**Determination of the biaxial strain in the (100) plane that sets the band gap of SiSn3O8 (Cmmm)**

The task is to find the biaxial strain in the (100) plane at which the band gap of SiSn3O8 (Cmmm) reaches 3.220 eV, within 0.030 eV. This is determined by calculations with PBE0@PBE in GPAW. The calculations were performed on structures previously relaxed with PBE. Calculations are available only at the following settings: 0, +1, +2 and +3 %.

Run 1 at 0 % gives 3.578 eV.

The first run used a setting at one end of the range, and its result was too high. Only settings on one side of it remain, so +2 % is run next. It gives 3.207 eV.

The result is within the tolerance, so no further runs are needed. Total: two runs.

An interpolation between the runs places the exact value of 3.220 eV near +1.93 %.